The study seeks the biaxial strain in the (001) plane at which CsPbBr3 (Pnma) has a minimum direct gap of 2.917 eV, within 0.004 eV. We run PBE in ABINIT 10.8.3 to find it. The crystal structures stem from an earlier PBEsol relaxation. Runs are available at -2.4, -1.2, 0, +1.2 and +2.4 % and at no other setting.

A first calculation at 0 % gives 2.954 eV. Since the value exceeds the target and one run gives no direction, we add a run at -1.2 %. It returns 2.976 eV. A straight line through the last two runs reaches the target at about +2.0 %. The nearest available setting, +2.4 %, gives 2.916 eV. The result lies within the tolerance, which ends the search after three runs.